This search sought the biaxial strain in the (0001) plane giving PtSnS4 (P3m1) an effective hole mass of 1.461 mₑ, within 0.020 mₑ. All runs used LDA with GPAW. The geometries came from an earlier relaxation with rev-vdW-DF2. Runs were possible only at -3, -2, -1 and 0 %.

Run 1 was made at 0 % and gave 1.050 mₑ. Run 1, at the end of the range, fell short of the target. The search therefore continued on the one remaining side with −2 %, which gave 1.321 mₑ. From a straight line through the last two points, the target lay at about −3.0 %. A run at the nearest available setting, −3 %, returned 1.457 mₑ. The result fell inside the tolerance, so no further runs were made. The search took three runs.

For reference, each run is listed below in order of execution.

| strain (%) | hole mass (mₑ) |
|---|---|
| 0 | 1.050 |
| −2 | 1.321 |
| −3 | 1.457 |